**Finding the strain along [100] under uniaxial stress that gives NbW7 (P-4m2) a target mean nearest-neighbour distance**

At which strain along [100] under uniaxial stress does the mean nearest-neighbour distance of NbW7 (P-4m2) come to 2.5996 Å, within 0.0004 Å? To answer this, PBEsol calculations are run in VASP 6.6.1 at several settings. Calculations are possible at -0.8, 0, +0.8 and +1.6 %. Settings in between these values are not covered.

Starting at 0 %, the calculation returns 2.5971 Å. A result that is too low can be corrected with a known relation, namely that stretching a crystal usually moves its atoms apart. Following it, the search continues at +1.6 %, which gives 2.6012 Å. From the last two runs, a linear estimate puts the target at about +0.98 %. The run is made at +0.8 %, the nearest available setting, and gives 2.5994 Å. This result is within the tolerance, so the search ends here.

Here is the complete set of runs from this workflow, arranged by the order of execution.

```json
[
  {"strain (%)": 0, "mean nearest-neighbour distance (Å)": 2.5971},
  {"strain (%)": 1.6, "mean nearest-neighbour distance (Å)": 2.6012},
  {"strain (%)": 0.8, "mean nearest-neighbour distance (Å)": 2.5994}
]
```